We sought the share of As replaced by P at which the lattice parameter a of Ga5InSb3As3 (Cm) reaches 13.86 Å within 0.02 Å, using WC calculations in SIESTA 5.4.2. Calculations are available only at the following settings: 0, 33.3, 66.7 and 100 %.

An initial calculation at 33.3 % yields 13.98 Å. This is too high, and since the direction of change is not yet known, a second run was made at 0 %. It gives 14.07 Å.

A straight line through the last two runs reaches the target at about 78 %. The nearest available setting, 66.7 %, gives 13.87 Å. The tolerance is thus satisfied, and the search terminates after three runs.